For LaGa2Ni (Cmmm), which pressure gives a density of 8.097 g/cm³, within 0.040 g/cm³? Each run is a PBEsol calculation in VASP. Only the following settings are available: 0, 3, 6, 9 and 12 GPa.

A first calculation at 0 GPa yields 7.302 g/cm³. Because pressure raises the density and the current value is too low, the next setting to try is 6 GPa. This yields 7.731 g/cm³. From the last two runs, a straight line puts the target at about 11.1 GPa. At 12 GPa the value is 8.098 g/cm³. The tolerance is met. The search stops here.

The following table gives each run in the order it was made.

| pressure (GPa) | density (g/cm³) |
|---|---|
| 0 | 7.302 |
| 6 | 7.731 |
| 12 | 8.098 |